Search of crystals of space group P2/m that contain fluorine for a wanted lattice parameter c

Here the task is to pick, out of 9 crystals of space group P2/m that contain fluorine, one whose lattice parameter c is 6.62 Å, within 0.05 Å. Each candidate is run separately with PBEsol in the unnamed plane-wave code. For all candidates, the mean atomic mass is known beforehand:

```
candidate  mean atomic mass (u)
LiVI2F                     66.1
VCuBr2F                    58.7
LuYF6                      47.2
CsRbBi2F8                  65.7
RbKBi2F8                   57.9
VNiI2F                     76.5
LuScF6                     41.7
VCuI2F                     77.5
LaLuF6                     53.5
```

For crystals of space group P2/m that contain fluorine, earlier results suggest that a higher mean atomic mass usually comes with a larger lattice parameter c, so the choice follows that trend. A first run on LuScF6 yields 6.53 Å. That is too low, so a crystal with a higher mean atomic mass comes next: LaLuF6, whose mean atomic mass is 53.5 u. It gives 6.96 Å. A straight line through the last two results puts the target at a mean atomic mass of about 44.2 u. Of those left, LuYF6 comes nearest (47.2 u), and it gives 6.74 Å. After three runs, I have to report no hit. The guiding rule, together with what the runs gave, puts the mean atomic mass of the wanted crystal between 41.7 u and 47.2 u, with 6.62 Å as the aim. No candidate left untried falls there. Nearest was LuScF6, with 6.53 Å.